We search 10 crystals of space group Cm for a band gap of 1.0 eV within 0.1 eV. The band gap of each candidate is calculated separately with PBE in SIESTA. The structures were not relaxed with the method used here but with PBEsol. The table gives the known mean atomic mass for every candidate.

\begin{tabular}{lr}
\hline
candidate & mean atomic mass (u) \\
\hline
LaTi2SbO6 & 45.24 \\
GaInSbP & 84.32 \\
GaInTeSe & 97.78 \\
AlGa7As6P2 & 64.16 \\
Al5InP6 & 36.30 \\
NiPtRu2 & 113.98 \\
LuY3Si6N8O6 & 34.09 \\
MnZnS2 & 46.11 \\
Al6SbAs3P2 & 47.53 \\
AlGa5N6 & 38.30 \\
\hline
\end{tabular}

Among crystals of space group Cm, a higher mean atomic mass mostly goes with a smaller band gap. This is known from earlier results. We use it to choose the next candidate.

1. For Al5InP6, the first candidate, the band gap is 1.6 eV.
2. Since the value is too high, Al6SbAs3P2 is taken next for its higher mean atomic mass of 47.53 u. The result is 1.2 eV.
3. The result is above the target. A higher mean atomic mass is chosen next: AlGa7As6P2, with 64.16 u, which gives 1.0 eV.

The result agrees with the target of 1.0 eV within the tolerance. This crystal is the one looked for.